### Matching a wanted volume per atom within a set of crystals of space group Amm2 that contain phosphorus

We look for a volume per atom of 12.77 Å³, within 0.50 Å³, among 12 crystals of space group Amm2 that contain phosphorus. Each candidate is calculated separately. The method is GFN1-xTB, the program tblite 0.8.0.

Each candidate's mean atomic mass is known in advance. It is listed below.

| candidate | mean atomic mass (u) |
|---|---|
| Ga3InP4 | 56.0 |
| Al2GaInAs3P | 61.8 |
| AlGa2InP4 | 50.6 |
| Al4AsP3 | 34.5 |
| GaB5P2N4 | 20.1 |
| Ga4SbAs2P | 72.7 |
| InB5P6 | 29.6 |
| Al3InAs2P2 | 50.9 |
| In3TlAs3P | 100.6 |
| PdB3P3 | 33.1 |
| Ga3InAsP3 | 61.5 |
| Al4BiP3 | 51.2 |

Earlier results for crystals of space group Amm2 that contain phosphorus show a pattern. Those with a higher mean atomic mass mostly have a larger volume per atom. We use this to choose the next candidate.

1. We begin with Ga4SbAs2P and obtain 24.81 Å³.
2. The result is too high. A crystal with a lower mean atomic mass should help. We choose GaB5P2N4, at 20.1 u, and get 12.09 Å³.
3. The straight line through the last two results reaches the target at a mean atomic mass of about 22.9 u, and InB5P6 (29.6 u) is closest among those left. It gives 17.55 Å³.

The search ends here without a match. From the results so far and the rule behind the search, the wanted crystal should have a mean atomic mass between 20.1 u and 29.6 u. No untried candidate falls in that range. The closest result was that of GaB5P2N4, at 12.09 Å³.